Locating a crystal with a given isotopically pure lattice thermal conductivity at 300 K among crystals that contain lithium

In this exercise, the isotopically pure lattice thermal conductivity at 300 K of 8 crystals that contain lithium is calculated one candidate at a time, using PET-OMAD-S in UPET, until one comes within 0.3 W/(m K) of 9.6 W/(m K). The following table gives the transverse speed of sound for each candidate, as found in earlier calculations.

| candidate | transverse speed of sound (km/s) |
|---|---|
| KLiTe (P4/nmm) | 1.914 |
| Li2O (antifluorite) | 5.794 |
| LiZnP (half-Heusler) | 3.792 |
| KLiZnTe2 (I-4m2) | 1.563 |
| NaLiTe (P4/nmm) | 2.017 |
| Li2MoO4 (spinel) | 3.364 |
| CsLiS (P4/nmm) | 2.037 |
| Li2Se (antifluorite) | 2.853 |

For crystals that contain lithium, previous calculations suggest that the transverse speed of sound and the isotopically pure lattice thermal conductivity at 300 K tend to rise together. We choose the next candidate on that basis.

Our first candidate, KLiZnTe2, gives 1.1 W/(m K). The result is below the target, so we move to a crystal with a higher transverse speed of sound. We choose Li2MoO4 (3.364 km/s), which gives 1.9 W/(m K). Too low. A higher transverse speed of sound should help, so Li2O is next, with a transverse speed of sound of 5.794 km/s. It gives 18.4 W/(m K). The value lies above the target, and the next choice is therefore LiZnP, with a lower transverse speed of sound of 3.792 km/s. Its result is 9.5 W/(m K). That is within the tolerance, so the search ends here after four runs.